### Searching crystals that contain cobalt for a target net spin moment per atom

The task is to find which of 14 crystals that contain cobalt has a net spin moment per atom of 0.908 μB, to within 0.050 μB. We work through the candidates one by one. The calculations use r2SCAN in the unnamed plane-wave code. The relaxation of the structures was done beforehand, with PBEsol. We already have the density of states near the Fermi level for each candidate from earlier calculations. Here they are.

```
candidate            DOS within 0.2 eV of the Fermi level (states/eV per atom)
NbCoCu (Imma)                                                             0.98
Co3RuSi4 (R3)                                                             0.38
FeCoB (Fmmm)                                                              0.53
Co3Rh2Ir (Cm)                                                             0.94
Cd2Co3Ni3N2 (P-4m2)                                                       0.47
CoCu (R-3m)                                                               0.54
FeCo2 (P-6m2)                                                             0.99
Co2N3 (P-3m1)                                                             0.78
MnGaCo2 (Heusler)                                                         0.61
SmCoAsF (P4/nmm)                                                          1.17
Co5Si3Ge2 (C2/m)                                                          0.33
CoW (R-3m)                                                                0.87
CoCu2Ag (P-6m2)                                                           0.52
Co2RhW (P4/mmm)                                                           0.45
```

Among crystals that contain cobalt, a higher density of states near the Fermi level mostly goes with a larger net spin moment per atom. This is known from earlier results. It guided my choice.

The search begins with MnGaCo2. Its net spin moment per atom is 1.080 μB.

The result is above the target. The next candidate should have a lower density of states near the Fermi level. We choose CoCu2Ag, at 0.52 states/eV per atom. It gives 0.465 μB.

From the last two results, a straight line suggests a density of states near the Fermi level near 0.58 states/eV per atom. We take CoCu, whose density of states near the Fermi level is 0.54 states/eV per atom. The result is 0.882 μB.

That matches the target of 0.908 μB within the tolerance. The search ends with this crystal.